The goal is a band gap of 3.46 eV, with a tolerance of 0.10 eV. We go through 14 crystals of three elements one at a time and calculate the band gap with r2SCAN0 in VASP. The crystal structures come from a prior relaxation with r2SCAN.

The following table gives the mean atomic mass of the candidates, known before the search.

```
candidate	structure	mean atomic mass (u)
Sc2Hf2O7	Fd-3m	50.81
Rb2ZrCl6	Fm-3m	52.76
TiSnO4	Pnc2	38.43
ZnSnAs2	P-4m2	83.48
Al2InSb3	Cm	89.01
ZrSiC2	P3m1	35.83
ScIn2N3	P3m1	52.77
MnSnO3	R-3	44.33
GaIn4P5	I-4	68.39
TaVO5	P2/m	44.56
VFeO4	Cmcm	28.46
Ga3As2N	Cmc2_1	62.17
MgZn2O3	P3m1	33.84
TlPbI3	Pnma	158.46
```

For crystals of three elements, earlier results indicate that the mean atomic mass and the band gap mostly move in opposite directions. The search therefore picks candidates by their mean atomic mass.

1. We start with GaIn4P5, which gives 2.50 eV.
2. The result lies below the target. We move to a lower mean atomic mass and take TaVO5 (44.56 u), which yields 2.55 eV.
3. Too low, so we turn to VFeO4, whose mean atomic mass of 28.46 u is lower. It gives 4.09 eV.
4. We next calculate ZrSiC2, whose mean atomic mass of 35.83 u lies nearest to the estimate of about 35.05 u from a straight line through the last two results. It gives 2.79 eV.
5. Since the value is too low, the next choice is MgZn2O3, with a lower mean atomic mass of 33.84 u. The calculation returns 4.00 eV.

The search ends here without a match. The results so far and the search rule place the wanted crystal at mean atomic mass between 33.84 u and 35.83 u, but none of the untried candidates falls in that range. The closest result is that of MgZn2O3, at 4.00 eV.